We searched for the strain along [110] under uniaxial stress at which the minimum direct gap of GaIn3P4 (P-43m) equals 0.73 eV to within 0.01 eV. All runs used PBE+D3(BJ) as implemented in Quantum ESPRESSO. All structures were first relaxed with PBEsol, a method other than the one used here. Calculations are available only at -3.6, -2.4, -1.2 and 0 %.

The starting point was -2.4 %, which gave 0.76 eV. The result exceeded the target. A second run at 0 % was needed to see which way to move, and it gave 0.84 eV. A linear estimate from the last two runs places the target near -3.3 %. We used the nearest available setting, -3.6 %, and obtained 0.71 eV. The search ends without a suitable setting. The neighbouring settings -3.6 % and -2.4 % bracket the target of 0.73 eV. Both results lie outside the tolerance. The nearer result is 0.71 eV, obtained at -3.6 %. Linear interpolation places the target at about -3.1 %.